We sought which of 8 crystals of space group Pmmm has a Fermi velocity of 2.6 ×10⁵ m/s, within 0.1 ×10⁵ m/s, calculating the Fermi velocity one candidate at a time with rev-vdW-DF2 in VASP 6.6.1. All calculations were carried out on structures that had been relaxed beforehand using PBEsol.

The following table lists the mean atomic mass, already known, for each of the candidates.

| candidate | mean atomic mass (u) |
|---|---|
| NbCoAgRu | 90 |
| MnCoNiPt | 92 |
| NbCoAgRh | 91 |
| CoNiPtRu | 103 |
| CoNiPtW | 124 |
| FeCoNiPt | 92 |
| NbCoCuAg | 81 |
| CoNiCuPt | 94 |

Among crystals of space group Pmmm, a higher mean atomic mass has mostly gone with a lower Fermi velocity in earlier results, and the choice of candidates is guided by this. The search starts with NbCoAgRu, which yields a Fermi velocity of 2.8 ×10⁵ m/s. With the result above the target, we turned to CoNiCuPt, whose mean atomic mass of 94 u is higher, and found 2.3 ×10⁵ m/s. Since the result falls short of the target, we moved to a lower mean atomic mass and calculated NbCoAgRh (91 u), obtaining 3.7 ×10⁵ m/s. The value lies above the target, and the next candidate, MnCoNiPt, has a higher mean atomic mass of 92 u. It yields 2.5 ×10⁵ m/s. With this result, the search has found the crystal it was looking for, after four runs.